The question here is at which share of Sn replaced by Ge the band gap of Sn3N4 (P6_3/m) reaches 1.158 eV, within 0.090 eV. We'll answer it with PBEsol calculations in VASP 6.6.1. We can only run it at 16.7, 66.7, 83.3 and 100 %, so those are the settings to pick from.

We start at 100 % and get 2.134 eV. Here the first run already used the outermost setting and landed too high. With only one side left to try, we take 83.3 %, and the result is 1.566 eV.

If you draw a straight line through the last two points, it reaches the target near 71 %. So we go to 66.7 %, the closest available, and get 1.157 eV. This is close enough to 1.158 eV, within the tolerance, so the search is done after three runs.